The task is to find, among 15 crystals that contain germanium, one whose formation energy equals −0.586 eV/atom within 0.050 eV/atom. Each candidate is calculated in turn with Quantum ESPRESSO 7.5 at the PBE level.

The table below lists the candidates together with their volume per atom, as obtained in earlier calculations.

```
candidate              volume per atom (Å³)
Cu2GeO2 (C2/c)                       13.333
ScTlGe (half-Heusler)                26.295
GeSnPb2Cl8 (P2/m)                    27.715
Pt8Si5Ge3 (Pm)                       15.906
W2SiGeO8 (Pm)                        10.117
Si5Ge (I-4m2)                        20.922
GeSnO3 (Amm2)                        13.924
SiGe3N4O2 (P1)                       13.707
Si4Ge (R-3m)                         21.010
Ti3NiPd2Ge3 (Amm2)                   15.256
Pt2GePb (Pmn2_1)                     19.369
Zn2Cd2SiGeS8 (C2/m)                  20.390
Si5GeN8 (R-3m)                        8.736
Ni4GeS8 (F-43m)                      17.633
ZrSi3Ge4 (P3m1)                      23.645
```

For crystals that contain germanium, a higher formation energy has mostly been found together with a larger volume per atom in earlier results, and candidates are chosen on this basis.

A first calculation is made for SiGe3N4O2, giving −0.800 eV/atom.

As the value lies below the target, Pt8Si5Ge3 is selected, having a larger volume per atom of 15.906 Å³. It gives −0.589 eV/atom.

Pt8Si5Ge3 meets the target with −0.589 eV/atom, after two runs.